This section identifies which of 10 nitrogen-doped crystals reaches a gap between filled and empty levels of 1.242 eV to within 0.030 eV. Each candidate is calculated in turn with PBEsol in VASP. The change in volume per atom of each candidate is known from earlier calculations and is listed below.

```
candidate  crystal structure                                                               defect  change in volume (%)
YNbSi2O8                 I-4                                            N-doped, cell of 24 atoms                   0.8
La2O3                   C2/m   N-doped, −1% biaxial strain in the (11-20) plane, cell of 30 atoms                   0.5
ScZnInO4                 R3m                                            N-doped, cell of 28 atoms                   0.2
LiBO2                 P2_1/c                                            N-doped, cell of 32 atoms                   2.0
TiO2                  P6_222                                            N-doped, cell of 27 atoms                   0.8
Ca6PtO8                Fm-3m                                            N-doped, cell of 60 atoms                   0.5
CaC2                    C2/c                                            N-doped, cell of 24 atoms                  −2.1
Al4C3                   R-3m  N-doped, +1.5% biaxial strain in the (0001) plane, cell of 28 atoms                  −1.0
CeO2                fluorite                                            N-doped, cell of 24 atoms                   0.4
HfSi3O8                   C2                                            N-doped, cell of 24 atoms                   1.3
```

For nitrogen-doped crystals, earlier results indicate that the gap between filled and empty levels is mostly larger where the change in volume per atom is larger. This trend guides the search.

As the first candidate, N-doped La2O3 has a gap between filled and empty levels of 0.290 eV. Since the result falls short of the target, the next candidate has a larger change in volume per atom. This is N-doped LiBO2 (2.0 %), which gives 1.244 eV. The search is thus complete after two runs, with this crystal as the result.